### Setting the biaxial strain in the (001) plane to obtain a given volume per atom for GaIn3As3P (Pmm2)

To find where the volume per atom of GaIn3As3P (Pmm2) equals 25.58 Å³ within 0.04 Å³, we vary the biaxial strain in the (001) plane and calculate each setting with PBEsol in VASP 6.6.1. We compute this quantity only at -3, -2, -1 and 0 %.

At 0 %, the calculation yields 26.10 Å³.

The value so far is too high. Since stretching a crystal usually gives it more volume, the next run uses −2 %, which gives 25.58 Å³. This meets the target: −2 % gives 25.58 Å³.